Adjusting biaxial strain in the (0001) plane to reach a target density for AlGa5N6 (P3m1)

This search looks for the biaxial strain in the (0001) plane at which the density of AlGa5N6 (P3m1) equals 5.865 g/cm³ within 0.020 g/cm³. Each run is a PBEsol calculation in Quantum ESPRESSO. The workflow only runs at a fixed set of settings, so I can choose among -2.4, -1.2, 0, +1.2 and +2.4 % and no other values.

Starting at 0 %, I get 5.665 g/cm³.

So far the result has been too low. Stretching a crystal usually lowers its density, which is why I chose −1.2 % for the next run. The result was 5.769 g/cm³.

The straight line through the last two results crosses the target at about −2.3 %. At the nearest setting, −2.4 %, I get 5.877 g/cm³.

The search is complete after three runs, as the result falls within the tolerance.